At which pressure does the volume per atom of ZrTiTa2Si2 (Amm2) reach 16.445 Å³, within 0.060 Å³? Answered by PET-MAD-S 1.6 calculations in UPET 0.3.1. Settings other than 0, 3, 6, 9 and 12 GPa cannot be run.

Start at 0 GPa, giving 16.823 Å³. Because pressure lowers the volume per atom and the current value is too high, 6 GPa is tried next. It gives 16.122 Å³. By a linear estimate the target lies at about 3.2 GPa. Next run at 3 GPa, the nearest setting: 16.453 Å³. That meets the target of 16.445 Å³ within tolerance after three runs. Search complete.